### Looking among crystals of space group C2/m for one with the wanted minimum direct gap

The question here is which of 13 crystals of space group C2/m has a minimum direct gap of 4.2 eV, within 0.1 eV. The minimum direct gap is calculated with LDA in the unnamed plane-wave code, one candidate at a time.

The table below lists the formation energy for each candidate, taken from earlier calculations.

| candidate | formation energy (eV/atom) |
|---|---|
| HfSnPb2O6 | -2.266 |
| Li2TaVO6 | -2.716 |
| Ca2HfSnO6 | -3.144 |
| Sr2HfSnO6 | -3.160 |
| Zn3CdO4 | -1.448 |
| Li2TaNbO6 | -2.881 |
| SiGe2SnO8 | -2.240 |
| LaYO3 | -3.792 |
| MgZn3O4 | -1.944 |
| Ga3InCu4O8 | -1.495 |
| Li2TaSbO6 | -2.425 |
| HfSiGe2O8 | -2.663 |
| Zn3SnO4 | -1.355 |

What helps here is that, for crystals of space group C2/m, earlier results show a higher formation energy mostly going with a smaller minimum direct gap. I picked candidates on that basis.

1. First came Zn3SnO4. Its minimum direct gap came out at 1.4 eV.
2. Too low, so the search moved to a lower formation energy. The next candidate, Li2TaNbO6 with -2.881 eV/atom, gave 3.7 eV.
3. From the two latest results, a straight line suggests a formation energy of roughly -3.213 eV/atom. Among the remaining candidates, Sr2HfSnO6 is closest with -3.160 eV/atom. Its result was 4.4 eV.
4. A linear estimate from the last two results points to a formation energy of about -3.080 eV/atom. I took Ca2HfSnO6, the nearest of those left with -3.144 eV/atom, and got 4.2 eV.

That matches the target of 4.2 eV within the tolerance, so this is the crystal I was looking for. It took four runs to find it.